Which of the crystals of space group R-3m that contain sulfur has the wanted c-axis lattice thermal conductivity at 300 K

We search 11 crystals of space group R-3m that contain sulfur for a c-axis lattice thermal conductivity at 300 K of 5.74 W/(m K), allowing 0.10 W/(m K). The candidates are calculated one after another with PBEsol, using VASP. From earlier calculations we know the Debye temperature of each candidate. These values are collected below.

| candidate | elastic Debye temperature (K) |
|---|---|
| Mg2SeS | 462.16 |
| TlBiS2 | 201.87 |
| CsInS2 | 236.29 |
| KYS2 | 346.46 |
| NaInS2 | 333.23 |
| RbLuS2 | 271.08 |
| InTlS2 | 224.24 |
| RbBiS2 | 230.10 |
| RbScS2 | 353.50 |
| LiInS2 | 365.93 |
| KLaS2 | 281.40 |

Among crystals of space group R-3m that contain sulfur, a higher Debye temperature mostly goes with a higher c-axis lattice thermal conductivity at 300 K, according to earlier results. We use this to choose the next candidate. The search starts with KLaS2, which gives 1.87 W/(m K). Since the value is too low, we choose Mg2SeS, whose Debye temperature is higher, at 462.16 K. Its result is 5.76 W/(m K). This is the crystal we were looking for, so the search ends here.